The task is to find the pressure that gives In5As2P3 (R3m) a lattice parameter c of 52.0592 Å. The result may differ from the target by 0.0700 Å. Each run uses GFN1-xTB in tblite. Calculations are available only at 0, 1.5, 3 and 6 GPa.

At 6 GPa, the first run gives 50.7063 Å. The last value was too low. It is known that pressure usually shortens the lattice parameters. We therefore try 1.5 GPa. With this setting the result is 51.6556 Å. A linear estimate from the last two runs puts the target near -0.4 GPa. The closest setting that can be used is 0 GPa. The run there gives 52.0548 Å. This value is close enough to 52.0592 Å. The search ends after three runs.